Selection of a crystal by bulk modulus from crystals that contain rubidium

This search runs through 10 crystals that contain rubidium one at a time, calculating the bulk modulus with SevenNet-0 in SevenNet 0.13.0, until one gives 25.40 GPa within 1.00 GPa. Previous calculations provide the following mean nearest-neighbour distance for the candidates.

```
candidate            mean nearest-neighbour distance (Å)
Rb2Al2Bi2O7 (P-3m1)                                 2.03
RbF (rock salt)                                     2.86
Rb2SiF6 (Fm-3m)                                     2.02
CsRb3I2Br2 (I4/mmm)                                 3.63
RbHgCO3F (P-6m2)                                    1.84
Rb2SrCaBr6 (P2_1/c)                                 3.06
Rb2Al2BiSbO7 (P3m1)                                 2.01
Rb2PtC2 (P-3m1)                                     2.18
CsRbBi2F8 (P2/m)                                    2.43
RbLi2BiI6 (Fm-3m)                                   3.38
```

Previous results on crystals that contain rubidium indicate that the bulk modulus is mostly lower when the mean nearest-neighbour distance is larger. This trend directs the search. The search starts with CsRb3I2Br2, which gives 11.46 GPa. Too low. A crystal with a smaller mean nearest-neighbour distance is chosen, RbF (2.86 Å), and gives 25.25 GPa. The search ends with this crystal.